### Locating the share of Al replaced by Ga that yields a desired volume per atom for RbAlO2 (Fd-3m)

This section locates the share of Al replaced by Ga at which the calculated volume per atom of RbAlO2 (Fd-3m) equals 16.681 Å³, within 0.100 Å³. All runs use SevenNet-0+D3(BJ) in SevenNet. Runs can be carried out only at 0, 25, 50, 75 and 100 %, with no intermediate settings.

A first calculation at 0 % returns 16.377 Å³.
The first run used a setting at one end of the available range and gave a value below the target, so only settings on one side remain. The next run, at 50 %, gives 17.378 Å³.
A linear estimate from the last two points places the target near 15 %. We run the closest setting, 25 %, and obtain 16.876 Å³.
No available setting meets the tolerance. The target 16.681 Å³ falls between the results for 0 % and 25 %, of which 25 % comes closest at 16.876 Å³, and a straight line between them reaches the target near 15 %.